I want to find the biaxial strain in the (001) plane at which the density of Hg4Se3S (P-43m) reaches 7.87 g/cm³, within 0.01 g/cm³, using PBEsol calculations in Quantum ESPRESSO 7.5. My runs have to be done at one of -2.4, -1.2, 0, +1.2 and +2.4 %.

First setting tried: 0 %. Result: 7.94 g/cm³.

So far the result is too high. I know that stretching a crystal usually lowers its density, so the next setting to try was +2.4 %. It gave 7.87 g/cm³.

That meets the target: +2.4 % gives 7.87 g/cm³, after two runs in total.